## Search for the biaxial strain in the (0001) plane that gives Ag3AsO3 (R3c) a target effective electron mass

The question is at which biaxial strain in the (0001) plane the effective electron mass of Ag3AsO3 (R3c) reaches 1.211 mₑ, within 0.010 mₑ. Calculations with PBEsol in Quantum ESPRESSO answer it. Calculations can be performed at -0.75, 0, +0.75 and +1.5 % and at no other setting.

The first setting is +1.5 %. It yields 1.300 mₑ. The first run used a setting at one end of the range. Its result was too high. Only settings on one side now remain. The next run uses +0.75 %. It gives 1.216 mₑ. The condition is fulfilled. No further runs are needed.